**Search over strain along [001] under uniaxial stress for the target volume per atom of Fe3CoPt4 (C2/m)**

This search looks for the strain along [001] under uniaxial stress at which the volume per atom of Fe3CoPt4 (C2/m) comes to 13.923 Å³, within 0.004 Å³, using PET-OMat-S in UPET. Only the settings -0.5, 0, +0.5 and +1 % are available for runs.

At 0 %, the first calculation yields 13.866 Å³. The current result is too low, and stretching a crystal usually gives it more volume. The next run therefore uses +0.5 % and yields 13.895 Å³. From a linear estimate on the last two points, the target lies at about +0.98 %. The run at the nearest setting, +1 %, gives 13.923 Å³. The result matches the target of 13.923 Å³ within the tolerance, and the search stops after three runs.